This study seeks the biaxial strain in the (100) plane that brings the in-plane stress of Ta2O5 (Cmmm) to −5.68 GPa, within 1.00 GPa, by means of PET-MAD-S 1.6 calculations with UPET. The available runs are restricted to settings of -2, -1, +1 and +2 %.

We begin at +1 %, which gives 4.65 GPa. The value obtained so far is too high. Since more stretching needs more tensile stress, the next run used −2 %, which gave −10.33 GPa. A linear estimate based on the last two runs places the target near −1.1 %. The closest available setting is −1 %, which yields −5.02 GPa. With −5.02 GPa at −1 %, the target of −5.68 GPa is reached after three runs.